### Locating a target value of volume per atom among crystals that contain cadmium

Which of 10 crystals that contain cadmium has a volume per atom of 12.17 Å³ within 1.00 Å³? To answer this, candidates were calculated one after another using AM05 as implemented in Quantum ESPRESSO. The following table gives the known mean atomic mass for every candidate.

```
candidate    structure  mean atomic mass (u)
Cd2HgSeS2         P3m1                 94.75
Cd2HgTe3         I-4m2                134.70
ZnCdSn2O6           R3                 51.12
ZnCdTe2            R3m                108.25
CaCdAu2        Heusler                136.61
Cd6TeS5           P3m1                 80.20
ZnCdSi2O6           R3                 33.00
CdTe       zinc blende                120.00
ZnCdGe2O6           R3                 41.90
Cd2TeS             R3m                 96.12
```

Among crystals that contain cadmium, a higher mean atomic mass has in earlier results mostly gone with a larger volume per atom. The selection of candidates was guided accordingly.

We began with Cd2TeS, obtaining a volume per atom of 29.78 Å³. The value lies above the target. The next candidate, ZnCdSi2O6, has a lower mean atomic mass of 33.00 u and yields 10.41 Å³. From the last two results, a linear estimate gives a mean atomic mass of approximately 38.74 u. Among the candidates not yet calculated, ZnCdGe2O6 (41.90 u) is nearest, and its value is 10.75 Å³. A straight line through the last two results puts the target at a mean atomic mass of about 79.07 u. Of the remaining candidates, Cd6TeS5 comes closest (80.20 u), and it gives 26.38 Å³. Joining the last two points by a straight line suggests a mean atomic mass of roughly 45.38 u. We therefore calculated ZnCdSn2O6 (51.12 u), the closest of those left, obtaining 12.27 Å³. The search thus ends with this crystal, whose value agrees with the target of 12.17 Å³ within the tolerance.